Which of 13 crystals that contain nickel has a formation energy of −0.3222 eV/atom, within 0.0500 eV/atom? We calculate the formation energy for one candidate at a time, using PBEsol in the unnamed plane-wave code.

For every candidate, the mean nearest-neighbour distance is already known from earlier calculations. Here they are.

| candidate | structure | mean nearest-neighbour distance (Å) |
|---|---|---|
| NiSn2 | P-3m1 | 2.58 |
| Ti4Ni3RuSi4 | Pm | 2.39 |
| MnFeCo4Ni2 | P3m1 | 2.42 |
| Sc2Ni3S2 | R-3m | 2.30 |
| NiSn | Pnma | 2.52 |
| TiNi4GeO8 | F-43m | 1.88 |
| CoNi3Cu4 | R3m | 2.46 |
| NiPdW2 | Pmmm | 2.60 |
| Li3Co4Ni2Ge3 | Imm2 | 2.38 |
| MnFe2Ni5Ir4 | Pmmm | 2.53 |
| NbNiGe | P6_3mc | 2.46 |
| ThNi2P2 | P4/nmm | 2.44 |
| CoNiPt | P3m1 | 2.49 |

Earlier results for crystals that contain nickel show that those with a larger mean nearest-neighbour distance mostly have a higher formation energy. We use this to guide the choice. We start the search with NiSn and obtain −0.2505 eV/atom. Too high. To bring the value down, we move to a smaller mean nearest-neighbour distance. The next candidate is CoNiPt with 2.49 Å, and it gives 0.0163 eV/atom. This is a setback. CoNiPt lands further from the target, contrary to the rule of thumb, which shows that the mean nearest-neighbour distance is not the only factor. We keep searching. We are above the target, so the next crystal should have a smaller mean nearest-neighbour distance. Li3Co4Ni2Ge3 fits, with 2.38 Å, and gives −0.3106 eV/atom. This is within the tolerance of the target, so this crystal is the one we were looking for.